### Searching crystals of space group C2/m for a target formation energy

Can one of 15 crystals of space group C2/m reach a formation energy of -0.6153 eV/atom? A match within 0.1000 eV/atom counts. We test candidates one after another with r2SCAN, run in VASP 6.6.1.

For each candidate, the mean nearest-neighbour distance comes from earlier calculations. They are listed here.

```
candidate    mean nearest-neighbour distance (Å)
TiGe3O8                                   1.8921
Ge4SeS3                                   2.7104
Cu5Pt                                     2.5217
Zr3HfC4                                   2.3372
HfO2                                      1.9844
BaSbO3                                    2.1962
SiGeSn2O8                                 1.8575
V3MoO8                                    1.9364
Hf3As4                                    2.6544
Cu7AgO4                                   1.8619
Nb2Se5                                    2.4144
Ca10ZnCdO12                               2.3453
Ti2Co3PtIr2                               2.6205
Ge8TeSe7                                  2.8105
RuSe4                                     2.4297
```

For crystals of space group C2/m, earlier results point one way. When the mean nearest-neighbour distance is larger, the formation energy is mostly higher too. That helps decide which candidate to try.

RuSe4 comes first. It gives -0.1886 eV/atom.

That is too high. So the next crystal should have a smaller mean nearest-neighbour distance. We pick Ca10ZnCdO12, with 2.3453 Å. It gives -2.9223 eV/atom.

Fitting a straight line to the last two results gives a mean nearest-neighbour distance of about 2.4165 Å. So Nb2Se5 is next, at 2.4144 Å. Its result is -0.5544 eV/atom.

So the search has found its crystal. It took three runs.